The task is to find, among 11 crystals that contain indium, one whose effective electron mass is 0.602 mₑ to within 0.020 mₑ. Each candidate is calculated separately with SCAN in VASP.

From earlier calculations we know the minimum direct gap of each candidate. These values are collected below.

| candidate | minimum direct gap (eV) |
|---|---|
| Al3Ga2In3N8 (Pm) | 1.5 |
| In2CdS4 (spinel) | 1.8 |
| Al2GaInO6 (P-3m1) | 3.5 |
| Sc2AlInO6 (P-6m2) | 3.2 |
| AlInAs2 (P3m1) | 0.9 |
| InCuO2 (P6_3/mmc) | 1.2 |
| AlIn2SbP2 (Imm2) | 0.6 |
| ScInN2 (P-4m2) | 2.2 |
| In5BN6 (P31m) | 0.4 |
| YAlIn2O6 (R3) | 3.0 |
| In2AsP (Pmn2_1) | 0.4 |

The choice is guided by earlier results for crystals that contain indium, in which a larger minimum direct gap mostly comes with a larger effective electron mass.

We begin with AlInAs2. Its effective electron mass comes out as 0.071 mₑ. The result is below the target. We therefore turn to a crystal with a larger minimum direct gap, namely Sc2AlInO6 (3.2 eV), and obtain 0.594 mₑ. The search is therefore complete after two runs, and this crystal is the answer.